For Sc2Al3InN6 (Cm), I searched for the biaxial strain in the (001) plane that sets its mean nearest-neighbour distance to 2.0177 Å, within 0.0030 Å, using PBEsol in VASP 6.6.1. The settings available to me were limited to -4.5, -3, -1.5 and 0 %.

The first calculation, at −1.5 %, comes out at 2.0638 Å. So far the value was too high. It is well established that stretching a crystal usually moves its atoms apart, so the next setting to try was −4.5 %, and it gave 2.0181 Å. This is within the tolerance, so the search is over.